Among 11 crystals that contain aluminium, I want the one whose formation energy comes to -1.30 eV/atom within 0.04 eV/atom. The formation energy is calculated with SCAN in VASP, candidate by candidate.

Table of volume per atom for the candidates, taken from earlier calculations:

\begin{tabular}{lrr}
\hline
candidate & structure & volume per atom (Å³) \\
\hline
Ti2Al2Cu2PtIr & P-4m2 & 13.77 \\
Al5Sb2P3 & R3m & 23.74 \\
Y3Al3Ga2N8 & Pm & 13.15 \\
AlGaSbAs & P3m1 & 26.06 \\
Ga3AlAs4 & Pm-3m & 18.66 \\
AlRh & CsCl type & 12.99 \\
SrTiAl2O6 & P4/mmm & 9.76 \\
TiAl & R-3m & 16.59 \\
Zr3Al2W3C4 & P3m1 & 13.60 \\
AlIn3N4 & P3m1 & 14.21 \\
Al4SbAs3 & Amm2 & 24.37 \\
\hline
\end{tabular}

My choice follows earlier results for crystals that contain aluminium, in which a larger volume per atom mostly came with a higher formation energy.

First candidate: TiAl. Its formation energy comes out as -0.22 eV/atom. The result is too high. Next is SrTiAl2O6, with a volume per atom of 9.76 Å³, which is smaller. It gives -2.98 eV/atom. Drawing a straight line through the last two points, I expect the target near a volume per atom of 13.92 Å³. I take Ti2Al2Cu2PtIr (13.77 Å³) and get -0.90 eV/atom. Taking the last two results as a straight line, the target lies at a volume per atom near 13.00 Å³, so I calculate AlRh (12.99 Å³) next: -1.32 eV/atom. This is the crystal I was looking for, and the search ends after four runs.